We seek the pressure at which SiGeO4 (P321) has a lattice parameter c of 8.8687 Å, to within 0.0060 Å. The lattice parameter c is calculated with SevenNet-l3i5 using SevenNet. Consider only 0, 3, 6 and 9 GPa, since runs at any other setting are not possible here.

The run at 3 GPa returns 8.9059 Å.

The value so far is too high. Since pressure usually shortens the lattice parameters, the next setting is 6 GPa. It gives 8.8707 Å.

This meets the target of 8.8687 Å within the tolerance. The search ends after two runs.